Using SevenNet-0 in SevenNet 0.13.0, the share of Pt replaced by Au was adjusted from run to run to bring the density of TiPt8 (I4/mmm) to 16.84 g/cm³, within 0.10 g/cm³. The available settings are limited to 0, 37.5, 50 and 100 %.

At 37.5 %, the starting point, the result is 18.31 g/cm³.

As the result exceeds the target and one run cannot indicate the way to go, a further calculation is done at 50 %, with a result of 18.04 g/cm³.

Moving further in the same direction, to 100 %, gives 16.83 g/cm³.

That lies close enough to 16.84 g/cm³, and the search stops after three runs.

By interpolation, the value of exactly 16.84 g/cm³ corresponds to roughly 99.6 %.